**SiGeO4 (Cmmm): choosing the strain along [100] under uniaxial stress to obtain a given band gap**

At what strain along [100] under uniaxial stress does the band gap of SiGeO4 (Cmmm) come to 3.121 eV, within a tolerance of 0.008 eV? This is settled by calculations at the WC level in ABINIT. Before these calculations, the structures were relaxed using PBEsol. Calculations are, however, available only at -1.5, -0.75, 0, +0.75 and +1.5 %, so the answer must be drawn from these settings alone.

The calculation at +1.5 % returns 2.967 eV.

At the extreme setting tried first, the value came out too low. This leaves only the settings on one side of it, and of these 0 % is the next to be tried, yielding 3.046 eV.

A linear estimate from the last two points places the target near −1.42 %, so the next run is at −1.5 %, the closest setting available. It gives 3.124 eV.

The target of 3.121 eV is thereby met to within the tolerance, and the search stops here.